Finding the pressure that gives HfTi2GeO8 (P422) a chosen minimum direct gap

The aim is to set the pressure so that HfTi2GeO8 (P422) reaches a minimum direct gap of 2.008 eV, to within 0.020 eV. Calculations with mBJ in VASP are used for this. The geometries come from an earlier relaxation with PBE. Calculations can be run at 0, 5, 10, 15 and 20 GPa, and at no other setting.

A first calculation at 20 GPa gives 2.283 eV. Starting at an extreme setting gave a value that was too high. Only one direction is now open. The next run uses 15 GPa and returns 2.199 eV. A straight line through the last two runs reaches the target at about 3.6 GPa. The nearest setting available is 5 GPa. It gives 1.995 eV. The result falls within the tolerance. No further runs are needed.